Adjusting the shear strain between [11-20] and [1-100] to reach a set maximum zone-centre phonon frequency without LO shift in BN (P6_3/mmc)

The shear strain between [11-20] and [1-100] at which the maximum zone-centre phonon frequency without LO shift of BN (P6_3/mmc) attains 1351 cm⁻¹, within 1 cm⁻¹, was located by means of rev-vdW-DF2 calculations in VASP. Runs are available at 0, +0.75, +1.5 and +2.25 % and at no other settings.

We began at 0 %, which yielded 1346 cm⁻¹. The result at the limiting setting was too low, which left a single direction open for the search. The value obtained with +1.5 % was 1355 cm⁻¹. The last two results, joined by a straight line, point to about +0.83 %. A calculation at the nearest available setting, +0.75 %, gave 1351 cm⁻¹. The result is within the tolerance, and no further runs were needed. In total the search took three runs.